Finding the share of Ge replaced by C that gives Si4Ge3Sn (P3m1) a chosen volume per atom

The question here is which share of Ge replaced by C sets the volume per atom of Si4Ge3Sn (P3m1) to 20.754 Å³, within 0.600 Å³, and we answer it with PBEsol calculations in Quantum ESPRESSO. The available settings are 0, 33.3, 66.7 and 100 %, and no others.

The first run, at 66.7 %, gives 16.539 Å³. The value is too low. With only one run we cannot tell the direction, so we try 33.3 % as well and obtain 19.542 Å³. We move further in the same direction, to 0 %, since the last step falls short. This yields 22.482 Å³. Since 0 % and 33.3 % are adjacent settings whose results lie on either side of 20.754 Å³, and neither lies within the tolerance, the search stops here. It reports 33.3 % as the closest, with 19.542 Å³, and estimates from a straight line that the target corresponds to about 20 %.